Which of the films that contain oxygen meets a set electron affinity

Among 9 films that contain oxygen, we look for an electron affinity of 1.4 eV within 0.1 eV. Candidates are run one after another with PBEsol in CP2K. The structures had been relaxed beforehand with PBE.

Below, each candidate is listed with its band gap from earlier calculations.

```
candidate        crystal structure    film  band gap (eV)
ScAlO3(001)                   C2/m  17.3 Å           3.34
BaSrZrHfO6(100)                I-4   5.9 Å           3.59
InBiO3(100)                   Pnma   9.1 Å           1.65
Lu2O3(0001)                  P-3m1  11.5 Å           3.52
Sr2TiSnO6(100)                I4/m   5.7 Å           2.94
MgSiO3(11-20)                  R3c   4.9 Å           3.07
Zr3HfO8(010)                  Immm  10.4 Å           2.58
SiGeO4(010)                     Cc  13.3 Å           1.24
Ce2ZrO6(10-10)               P-3m1   6.6 Å           2.02
```

Among films that contain oxygen, a larger band gap has mostly gone with a smaller electron affinity in earlier results, and the search uses this as a guide.

1. The first candidate is MgSiO3(11-20), with an electron affinity of 3.4 eV.
2. Too high. Moving to a larger band gap, we try BaSrZrHfO6(100) (3.59 eV) and get 1.4 eV.

This crystal is the one sought, so the search ends after two runs.